### Which of the crystals that contain silicon has the wanted density

Which of 8 crystals that contain silicon has a density of 7.0 g/cm³, within 0.1 g/cm³? We calculate the density one candidate at a time with PET-OMat-S+D3(BJ) in UPET.

We start from the known mean atomic mass of all candidates:

| candidate | mean atomic mass (u) |
|---|---|
| TiSiC2 (R3m) | 25.0 |
| SiPbC2 (P3m1) | 64.8 |
| SiGeSnN4 (Cm) | 39.4 |
| GeSiC2 (P-6m2) | 31.2 |
| CrSi2 (P6_222) | 36.1 |
| Ru2Si3 (P-4c2) | 57.3 |
| HfSiO4 (I4_1/amd) | 45.1 |
| Si2CN4 (Aea2) | 17.7 |

To choose candidates, we use a trend from earlier results: among crystals that contain silicon, a higher mean atomic mass mostly comes with a higher density.

We start with TiSiC2, which gives 3.6 g/cm³. We need a higher mean atomic mass and take Ru2Si3, with 57.3 u. It returns 7.0 g/cm³. That matches the target 7.0 g/cm³ within the tolerance, and the search stops at this crystal after two runs.